**Searching crystals of space group Im-3m that contain ruthenium for a wanted Young's modulus**

Here is how I searched 14 crystals of space group Im-3m that contain ruthenium for a Young's modulus of 274.75 GPa, within 7.00 GPa. The runs used PBEsol in VASP 6.6.1, one candidate at a time.

Earlier calculations give the mean nearest-neighbour distance for each candidate:

```
candidate  mean nearest-neighbour distance (Å)
Al4RuOs3                                 2.590
Al4NiRu3                                 2.555
Sc4Cu3Ru                                 2.770
Ti4BeRu3                                 2.620
Ti4Be3Ru                                 2.566
Al4CoRu3                                 2.551
Al4Ni3Ru                                 2.507
RuOs3Si4                                 2.539
AlRu4Si3                                 2.527
Al4Ru3Os                                 2.582
Sc4CuRu3                                 2.750
ScTi3Ru4                                 2.661
Al3Ru4Si                                 2.557
Sc4Al3Ru                                 2.861
```

Earlier results for crystals of space group Im-3m that contain ruthenium show that those with a larger mean nearest-neighbour distance mostly have a lower Young's modulus. I used that to pick the next candidate.

First up was Al3Ru4Si. The result was 317.08 GPa. The result was above the target. So I went to a larger mean nearest-neighbour distance and chose Ti4BeRu3 (2.620 Å). That gave 272.75 GPa. This one fits, so I stopped here.